This section determines the biaxial strain in the (001) plane at which LiSbO2 (Pmma) attains a minimum direct gap of 2.012 eV, with a tolerance of 0.020 eV. All runs use PBE in VASP 6.6.1. Only the settings 0, +1, +2 and +3 % can be computed.

We begin at 0 %. The result is 2.129 eV. The opening run sat at one end of the range of settings. Its value is too high. This leaves only the settings on one side. The search continues with +2 %, which yields 1.983 eV. Since the target falls between the values at 0 % and +2 %, we try +1 %. The result is 2.064 eV. Between the neighbouring settings +1 % and +2 %, the result passes the target of 2.012 eV. Neither setting comes within the tolerance. The closest value belongs to +2 % and is 1.983 eV. An estimate by straight-line interpolation gives about +1.6 % for the target.

The following table gathers the runs just described. Their order is the order of execution.

```json
[
  {"strain (%)": 0, "minimum direct gap (eV)": 2.129},
  {"strain (%)": 2, "minimum direct gap (eV)": 1.983},
  {"strain (%)": 1, "minimum direct gap (eV)": 2.064}
]
```